## Searching among crystals of space group P-4m2 for a crystal with a chosen band gap

The aim is to find which of 9 crystals of space group P-4m2 has a band gap of 3.7 eV, within 0.1 eV, calculating one candidate at a time with HSE06@PBE in GPAW. These results rest on structures relaxed earlier with PBE+D3(BJ). The mean atomic mass is already known for each candidate and is listed below.

| candidate | mean atomic mass (u) |
|---|---|
| CdHgI2Br2 | 121 |
| HgIBr | 136 |
| ZrSO | 46 |
| MgHgI4 | 122 |
| MgHgBr4 | 91 |
| ZnHgI4 | 129 |
| CdHgBr4 | 105 |
| CdCl2 | 61 |
| HfSO | 76 |

For crystals of space group P-4m2, earlier results indicate that band gap mostly falls where mean atomic mass is higher. The search uses this to pick candidates.

Starting with CdHgBr4, the calculation gives 2.8 eV. The value lies below the target. A candidate with a lower mean atomic mass is needed. CdCl2, at 61 u, gives 4.3 eV. From the last two results, a straight line points to a mean atomic mass of about 79 u. Closest to that is HfSO, with 76 u, which gives 3.1 eV. With three runs completed, the search comes to an end without finding the wanted crystal. Both the results and the rule behind the search point to a mean atomic mass between 61 u and 76 u. Among the candidates not yet computed, none has a value in that interval. The best result remains CdCl2's, with 4.3 eV.